### Searching films with (100) faces for a target ionisation energy

Which of 12 films with (100) faces reaches an ionisation energy of 3.54 eV, within 0.10 eV? We answer by computing candidates in turn with PBEsol in the unnamed plane-wave code. Earlier calculations give the mean nearest-neighbour distance of each candidate, as listed below.

\begin{tabular}{lrrr}
\hline
candidate & crystal structure & film & mean nearest-neighbour distance (Å) \\
\hline
HfPtGe2(100) & Pmn2\_1 & 3.8 Å & 2.53 \\
PdRuGe2(100) & P2\_1 & 4.8 Å & 2.47 \\
Cd6TeS5(100) & C2 & 6.3 Å & 2.49 \\
BaAgSeF(100) & P4/nmm & 6.5 Å & 2.55 \\
AlIn2SbP2(100) & Imm2 & 4.2 Å & 2.45 \\
SrCaO4(100) & I422 & 12.1 Å & 1.81 \\
SiGeN2O(100) & P2\_1 & 4.8 Å & 1.66 \\
Li3PS4(100) & I-42m & 11.1 Å & 2.16 \\
La2SbTe3(100) & P4/nmm & 8.8 Å & 3.09 \\
Sr2ZnAsP(100) & Cmc2\_1 & 8.4 Å & 2.60 \\
SnSiO4(100) & I-4 & 10.5 Å & 1.69 \\
CuSbS2(100) & Pnma & 12.0 Å & 2.33 \\
\hline
\end{tabular}

Among films with (100) faces, those with a larger mean nearest-neighbour distance mostly have a lower ionisation energy, according to earlier results. The search uses this trend. Our first candidate, SnSiO4(100), yields 7.99 eV. The result is too high. We therefore pick a crystal with a larger mean nearest-neighbour distance: Sr2ZnAsP(100), at 2.60 Å. It gives 3.18 eV. We draw a straight line through the last two results. It places the target near a mean nearest-neighbour distance of 2.53 Å. The nearest remaining candidate, HfPtGe2(100) at 2.53 Å, gives 4.23 eV. Since the value is above the target, we try BaAgSeF(100), with a larger mean nearest-neighbour distance of 2.55 Å. This gives 3.52 eV. The search is complete after four runs, as this crystal meets the target within the tolerance.